Selecting crystals of space group P31m that contain phosphorus by volume per atom

This entry seeks, among 9 crystals of space group P31m that contain phosphorus, one with a volume per atom of 28.848 Å³, within 0.700 Å³. The volume per atom is calculated for one candidate at a time with r2SCAN in the unnamed plane-wave code. Each candidate's mean atomic mass, known beforehand, is given in the following table.

| candidate | mean atomic mass (u) |
|---|---|
| In6PN5 | 65.8 |
| GaIn2B3P3N3 | 38.9 |
| In6SbAs3P2 | 91.4 |
| B6PN5 | 13.8 |
| In6Sb3As2P | 102.9 |
| Ga6PN5 | 43.3 |
| B6Sb5P | 58.7 |
| Al6PN5 | 21.9 |
| GaIn5P6 | 69.1 |

For crystals of space group P31m that contain phosphorus, earlier results show that the volume per atom is mostly larger where the mean atomic mass is higher. This rule guides which candidate comes next. For In6PN5, the first candidate, the calculation gives 16.970 Å³. Since the result falls short of the target, In6Sb3As2P follows, its mean atomic mass being higher at 102.9 u. The result is 31.301 Å³. The last two points, taken on a straight line, suggest a mean atomic mass of about 96.5 u. The best remaining match is In6SbAs3P2, with 91.4 u, and its result is 28.516 Å³. That value meets the target of 28.848 Å³, so this crystal is the one looked for.